Looking through crystals that contain indium for the shear modulus we are after

Take 10 crystals that contain indium. We look for a shear modulus of 57 GPa, with a tolerance of 1 GPa. We calculate one crystal after another with MACE-MPA-0 in MACE. First, the known values. Earlier calculations give each candidate's formation energy, as listed here.

| candidate | formation energy (eV/atom) |
|---|---|
| Na2Li4InSb (R-3m) | -0.35 |
| GaIn3P4 (P-43m) | -0.27 |
| Ga2InSb3 (C222_1) | -0.14 |
| Zn3AlGa2In3O12 (Cm) | -1.93 |
| Zn3Al2GaIn3O12 (Cm) | -2.06 |
| Y4ScInN6 (P-6m2) | -1.35 |
| Sc3InO (Pm-3m) | -1.54 |
| Al2GaIn4As7 (R3m) | -0.30 |
| LiInSi2O6 (Pmm2) | -2.33 |
| LiInO2 (P-6m2) | -1.80 |

Earlier results for crystals that contain indium show a trend. Those with a higher formation energy mostly have a lower shear modulus. We use this to guide the choice. We start with LiInO2. The result is 40 GPa. Too low. We move to LiInSi2O6, whose formation energy is lower at -2.33 eV/atom. That gives 59 GPa. A linear estimate from the last two points says the formation energy should be about -2.27 eV/atom. The closest remaining candidate is Zn3Al2GaIn3O12, with -2.06 eV/atom. Its result is 59 GPa. Too high. We move to Zn3AlGa2In3O12, whose formation energy is higher at -1.93 eV/atom. That gives 57 GPa. This meets 57 GPa within the tolerance. So the search has found its crystal.